11 crystals that contain tellurium are candidates. Goal: effective hole mass 0.948 mₑ within 0.050 mₑ. The effective hole mass of each is computed in turn with WC in GPAW. The calculations use structures relaxed earlier with r2SCAN. For each candidate, the band gap is already available from earlier calculations. Values are listed below.

```
candidate      structure  band gap (eV)
GeSnTeSe             R3m           0.35
Mg4Te3Se           P-4m2           2.08
InCu2BTe4            I-4           0.63
Ga4Te2Se3S            Cm           1.66
Zn4Te3Se           P-4m2           0.96
Zn3Te2Se            Imm2           0.96
Ti3Ag2P6TeO24         R3           2.06
Ca4Te3Se           P-4m2           2.37
Cd4Te3Se            Pmm2           0.41
AlGaAg2Te4           I-4           0.61
CsAu3Te2           P-3m1           2.03
```

Guide for the choice: in earlier results on crystals that contain tellurium, those with a larger band gap mostly had a larger effective hole mass. Candidate 1, Zn3Te2Se: effective hole mass 0.186 mₑ. That is too low. Next comes a crystal with a larger band gap: Ga4Te2Se3S, at 1.66 eV. It gives 0.429 mₑ. The value is too low. Ti3Ag2P6TeO24, with a larger band gap of 2.06 eV, comes next and gives 3.508 mₑ. A candidate with a smaller band gap should bring the value down. The next one is CsAu3Te2, whose band gap is 2.03 eV, and it gives 0.965 mₑ. This crystal is the one sought. Search complete.